AlN (wurtzite): the biaxial strain in the (0001) plane required for a prescribed in-plane stress

We sought the biaxial strain in the (0001) plane at which the in-plane stress of AlN (wurtzite) reaches 8.7 GPa, within 0.9 GPa, using PBEsol calculations in VASP. Runs can be carried out only at -2, -1, +1 and +2 %, with no intermediate settings.

Starting at -1 %, we obtain -4.7 GPa. So far the value is too low. It is known that more stretching needs more tensile stress, and the search therefore continues with +1 %, for which we obtain 4.4 GPa. A straight line through the last two runs reaches the target at about +1.9 %. The nearest available setting is +2 %, which gives 8.3 GPa. This value is within the tolerance, so the search ends after three runs.

A full record of these runs, arranged in the order in which they were performed, is given in the table that follows.

```
strain (%)  in-plane stress (GPa)
-1                           -4.7
1                             4.4
2                             8.3
```